The task is to find, among 10 crystals that contain calcium, a crystal whose band gap is 1.483 eV within 0.200 eV. We use PBE0 in VASP and calculate one candidate after the other. For the geometry, we used structures that had already been relaxed with PBEsol. Each candidate comes with a known mean atomic mass, shown in this table.

```
candidate     structure  mean atomic mass (u)
CaTi4P6O24          R-3                 22.90
Ca2TiSnO6        P4/mmm                 34.27
CaTiSiO5           C2/c                 24.50
Ca6As2Br3Cl3       P4mm                 52.60
CaAuAs         P6_3/mmc                103.99
CaZn2P2           P-3m1                 46.56
Ca2ZrTiO6        P4/mmm                 31.52
Ca2TiSnO6         Fm-3m                 34.27
CaMgMnO4           I4mm                 26.19
SrCa2BiN         P4/mmm                 78.15
```

Among crystals that contain calcium, earlier results show the band gap mostly falling as the mean atomic mass rises: a higher mean atomic mass usually means a smaller band gap. This guides the search.

We start with Ca2TiSnO6 (Fm-3m). Its band gap is 5.668 eV.

Since we are above the target, we move to a higher mean atomic mass and try CaAuAs, with a mean atomic mass of 103.99 u. This gives 0.493 eV.

We need a higher result, which points to a lower mean atomic mass. SrCa2BiN, with 78.15 u, gives 1.436 eV.

The result is within the tolerance, and this crystal is the one the search was after.